### Searching crystals that contain zinc for a target bulk modulus

In this exercise, the bulk modulus of 16 crystals that contain zinc is calculated one candidate at a time, using r2SCAN in the unnamed plane-wave code, until one comes within 5.0 GPa of 93.7 GPa. For each candidate the volume per atom is known from earlier work, and the values are shown below.

| candidate | volume per atom (Å³) |
|---|---|
| ZnTe (P6_222) | 25.9 |
| MgZnIn4O8 (F-43m) | 12.7 |
| ZnAl7 (P4/mmm) | 15.8 |
| Ac2ZnGe (Heusler) | 29.6 |
| Zn3Si2GeP6 (C2) | 19.2 |
| ZnSnO3 (R32) | 11.4 |
| Zn2Ge (antifluorite) | 17.7 |
| ZnCdO2 (R-3m) | 11.3 |
| ZnCdSeS (Pmm2) | 23.9 |
| HfZn2 (cubic Laves) | 16.1 |
| Zn2HgTe3 (P6_3mc) | 30.8 |
| ZnAg2SiSe4 (I-4) | 24.1 |
| Zn2AuPd (Heusler) | 14.7 |
| ZnGeN2 (R3m) | 11.5 |
| ZnFeCo2 (Heusler) | 11.4 |
| ZnHg3Se4 (P-43m) | 27.7 |

For crystals that contain zinc, previous calculations suggest that as the volume per atom rises, the bulk modulus tends to fall. We choose the next candidate on that basis.

The first candidate is ZnCdO2, whose bulk modulus comes out at 168.1 GPa.

The value lies above the target, and the next choice is therefore Zn3Si2GeP6, with a larger volume per atom of 19.2 Å³. Its result is 91.1 GPa.

The target of 93.7 GPa is met within the tolerance, so this is the crystal we wanted.